This section follows a search through 11 crystals that contain iron for a mean nearest-neighbour distance of 1.871 Å, with a tolerance of 0.030 Å, where each candidate was calculated in turn with PBEsol in VASP. The mean atomic mass, already known for each candidate, is listed in the following table.

| candidate | mean atomic mass (u) |
|---|---|
| MnFeB2 (Pmc2_1) | 33 |
| FeRu2Pb (Heusler) | 116 |
| FeCo4 (I4/mmm) | 58 |
| LaFeO3 (Imma) | 49 |
| FeNiPd (Imm2) | 74 |
| LaFe2Ge2 (I4/mmm) | 79 |
| FeCo (WC type) | 57 |
| Fe2Co3Cu2Pt7 (P4mm) | 127 |
| TaFe3 (Cu3Au type) | 87 |
| MnFePt6 (Fm-3m) | 160 |
| Sc2AlFeO6 (C2/m) | 27 |

Since earlier results for crystals that contain iron mostly pair a higher mean atomic mass with a larger mean nearest-neighbour distance, candidates were chosen with this in mind. For FeRu2Pb, the first candidate, the calculated mean nearest-neighbour distance is 2.703 Å. To bring the value down, the search moves to a lower mean atomic mass and takes MnFeB2 (33 u), which gives 1.961 Å. The value is too high, which points to a crystal with a lower mean atomic mass, and Sc2AlFeO6, whose mean atomic mass is 27 u, yields 1.875 Å. The value is close enough to 1.871 Å to identify this crystal as the one sought, after three runs.